Using VASP at the PBE level, we looked for a crystal among 14 crystals with the cubic Laves structure whose density of states near the Fermi level is 1.58 states/eV per atom, within 0.04 states/eV per atom, one calculation at a time.

Previous calculations provide the mean nearest-neighbour distance for every candidate, listed below.

```
candidate,mean nearest-neighbour distance (Å)
Ru2Mo,2.66
TaCo2,2.51
HfFe2,2.61
CaPt2,2.88
LuNi2,2.65
Zn2Pb,2.98
ZrMo2,2.84
LuFe2,2.67
In2Bi,3.34
Hg2Bi,3.25
NbRu2,2.70
Co2Mo,2.47
HfCo2,2.57
YPt2,2.88
```

Among earlier results for crystals with the cubic Laves structure, those with a larger mean nearest-neighbour distance mostly have a lower density of states near the Fermi level, which guides the choice here. We began with Ru2Mo, which gives 1.41 states/eV per atom. The result is below the target, so we moved to HfCo2, whose mean nearest-neighbour distance is smaller at 2.57 Å. It gives 1.31 states/eV per atom. With HfCo2 the result drifted away from the target, against expectation from the mean nearest-neighbour distance. So the mean nearest-neighbour distance is not all that counts, and we went on. Since the value falls short, we chose Co2Mo, with a smaller mean nearest-neighbour distance of 2.47 Å, and obtained 1.58 states/eV per atom. So this is the one, and the search is complete after three runs.